# Finding a crystal with a given band gap among crystals of three elements

Among 14 crystals of three elements, we looked for a crystal whose band gap came to 2.908 eV, to within 0.300 eV, running r2SCAN+D4 in VASP 6.6.1 for one candidate at a time. The structures we used had already been relaxed with r2SCAN, a different method from the one used here. For every candidate the mean atomic mass was on hand from the start, listed in the table below.

| candidate | mean atomic mass (u) |
|---|---|
| Zn6Bi3As (R-3m) | 109.4 |
| SrZnO2 (Pnma) | 46.2 |
| MgZnO2 (R3m) | 30.4 |
| RbKBa6 (P-6m2) | 118.6 |
| CsAuBr3 (I4/mmm) | 113.9 |
| LaCO (C2/m) | 55.6 |
| AlIn2Sb3 (C222_1) | 103.7 |
| RbKSr6 (P-6m2) | 81.3 |
| CaMg3F8 (Pm-3m) | 22.1 |
| CdSO4 (Cmcm) | 34.7 |
| NaBF4 (Cmcm) | 18.3 |
| GaInSb2 (P-4m2) | 107.0 |
| Cd4As2Se (P-6m2) | 96.9 |
| GaInS3 (P6_3/mmc) | 56.1 |

We relied on a trend from earlier results for crystals of three elements: a higher mean atomic mass mostly came with a smaller band gap. We picked CdSO4 to start with, and it came out at 3.997 eV. Since the result was above the target, we moved to a higher mean atomic mass and took SrZnO2 (46.2 u), which gave 2.780 eV. This was the crystal we wanted, so we stopped there.